Finding the share of In replaced by Al that gives In2O3 (R-3c) the wanted volume per atom

Using LDA in ABINIT, I search for the share of In replaced by Al at which the volume per atom of In2O3 (R-3c) equals 11.23 Å³, within 0.20 Å³. For this question, I am limited to 0, 25, 50, 75 and 100 %.

I begin at 0 %, which gives 12.34 Å³. My first run used a setting at the end of the range, and its value came out too high. Only settings on one side remain, so I try 25 % next, which gives 11.16 Å³. That is close enough to the target of 11.23 Å³, and I stop after two runs. Between the runs, an interpolation places exactly 11.23 Å³ at roughly 23.5 %.